**Density of HgZnTe2 (R3m) as a function of biaxial strain in the (0001) plane**

Question: at which biaxial strain in the (0001) plane does the density of HgZnTe2 (R3m) reach 6.73 g/cm³, within 0.02 g/cm³? We answer this with r2SCAN+SOC calculations in the unnamed code. The list of possible settings is fixed: -2, -1, 0, +1 and +2 %. Runs at other settings are not possible.

At 0 %, the first calculation gives 6.81 g/cm³. The last result is too high. The relevant physics is that stretching a crystal usually lowers its density. +1 % lies on the side this suggests. Its result is 6.72 g/cm³. This matches 6.73 g/cm³ within the tolerance. No further runs are needed. Interpolated between the runs, the setting for exactly 6.73 g/cm³ is about +0.89 %.